The aim of this numerical experiment is to find the biaxial strain in the (010) plane at which the density of Co13Rh3 (Cmm2) reaches 9.741 g/cm³, within 0.020 g/cm³, using SevenNet-0 calculations in SevenNet. Runs are available at -2, -1, 0, +1 and +2 % and at no other setting.

We begin at 0 %, where the calculation yields 9.791 g/cm³.

As the current result is too high and stretching a crystal usually lowers its density, the search continues on the side this indicates, with +2 %. That run gives 9.579 g/cm³.

With the target between the outcomes at 0 % and +2 %, the search moves to +1 %, a setting between the two, where the result is 9.683 g/cm³.

No available setting meets the tolerance. The target of 9.741 g/cm³ lies between the results for the neighbouring settings 0 % and +1 %, but neither comes close enough. The closer of the two is 0 %, with 9.791 g/cm³, and a straight line between the two results reaches the target at about +0.5 %.